The question is which of 13 crystals that contain gallium has a minimum optical phonon frequency of 54 cm⁻¹ within 4 cm⁻¹. To answer it, we calculate the minimum optical phonon frequency with PET-OMat-S in UPET, taking the candidates one by one. Earlier calculations provide the bulk modulus for each of the candidates, and we collect these values in the table that follows.

| candidate | structure | bulk modulus (GPa) |
|---|---|---|
| Mn2AlGa | Pmmm | 125.1 |
| Ga2In3Sb4As | R3m | 40.5 |
| Al4GaCo5 | P4/mmm | 174.9 |
| GaInN2 | R-3m | 173.0 |
| Ga2IrRu | P4/mmm | 205.9 |
| AlGa2As3 | P3m1 | 61.8 |
| ZrHfGa6 | I4mm | 92.6 |
| ErScGaAu | F-43m | 81.6 |
| Ga3In2Sb5 | R3m | 39.8 |
| Ga5As2P3 | R3m | 68.3 |
| YGa2Pt2 | I4/mmm | 115.9 |
| Ga4In3P7 | R3m | 66.0 |
| MnGa2Cu | P4/mmm | 111.3 |

Within crystals that contain gallium, earlier results show that a higher minimum optical phonon frequency is mostly found together with a higher bulk modulus, and we let this guide the choice.

For the first candidate, MnGa2Cu, the minimum optical phonon frequency comes to 96 cm⁻¹. Since the result is too high, AlGa2As3 comes next. Its bulk modulus of 61.8 GPa is lower. The calculation gives 55 cm⁻¹. This crystal thus meets the target of 54 cm⁻¹ within the tolerance, and the search is complete after two runs.